The task is to find the strain along [111] under uniaxial stress that gives GaAs (zinc blende) a volume per atom of 23.745 Å³ within 0.030 Å³. Each run is a PBE calculation in GPAW 26.7.0. Runs are restricted to the following settings: -4.5, -3, -1.5 and 0 %.

I started at 0 %, which gives 23.981 Å³.

So far the value is too high. The next setting follows from the fact that stretching a crystal usually gives it more volume, which points to -1.5 %. Its result is 23.765 Å³.

That is within the tolerance, so the search stops here.